Tuning the lattice parameter a of SiCO4 (C2) by varying the pressure

At which pressure does the lattice parameter a of SiCO4 (C2) come to 8.3154 Å, within 0.0300 Å? This is found out here by a series of calculations with PBE, carried out in SIESTA 5.4.2. The choice of settings is limited, since a run can be set up only at 0, 2.5, 5 and 7.5 GPa.

To begin with, a calculation is made at 0 GPa. It gives 8.8484 Å.

A value that is too high has been obtained. As pressure usually shortens the lattice parameters, the next run is made at 2.5 GPa. This run yields 8.5623 Å.

The next setting is found with a straight line through the last two runs, which meets the target at about 4.7 GPa. At 5 GPa, the nearest setting available, a value of 8.3827 Å is obtained.

The last step went in the right direction but not far enough. The next run is therefore made further on, at 7.5 GPa, and gives 8.2573 Å.

For the target of 8.3154 Å, the two neighbouring settings 5 GPa and 7.5 GPa bracket the value, but each misses it by more than the tolerance. The closest result is therefore taken: 8.2573 Å, obtained with 7.5 GPa. A linear estimate places the target at about 6.3 GPa.